**Searching crystals of space group Pm for a given shear modulus**

A shear modulus of 92.8 GPa, to within 3.0 GPa, is wanted from among 16 crystals of space group Pm. The shear modulus is worked out in UPET 0.3.1 with PET-OMAD-S, one crystal at a time. Earlier calculations give the mean nearest-neighbour distance of each candidate, as listed below.

| candidate | mean nearest-neighbour distance (Å) |
|---|---|
| PtIrSiGe | 2.4274 |
| Al2GaInN4 | 1.9237 |
| In2AsP | 2.5738 |
| AlGaIn3Sb5 | 2.7151 |
| ZrTa3Si4 | 2.5314 |
| Li2YSbTe3Se | 2.7980 |
| Al8InBSb4As6 | 2.4516 |
| Al3Ga2In3As8 | 2.4915 |
| Ge6Sn2TeSe7 | 2.6859 |
| Ge5Pb3 | 2.6032 |
| Al2Cu3Ag3 | 2.6261 |
| Si3Ge2SnN8 | 1.7880 |
| Al5GaAs2P4 | 2.3784 |
| La3Lu4ScS12 | 2.6433 |
| ScVSiGe | 2.5103 |
| Si5Ge6Sn | 2.4084 |

Among crystals of space group Pm, a larger mean nearest-neighbour distance has mostly gone with a lower shear modulus in earlier results. The search uses this as a guide, within crystals of space group Pm. Starting with In2AsP, the result is 27.9 GPa. That is too low, so next comes a crystal with a smaller mean nearest-neighbour distance: Al2GaInN4, at 1.9237 Å. It gives 91.1 GPa. Having found the crystal that meets the target, the search stops after two runs.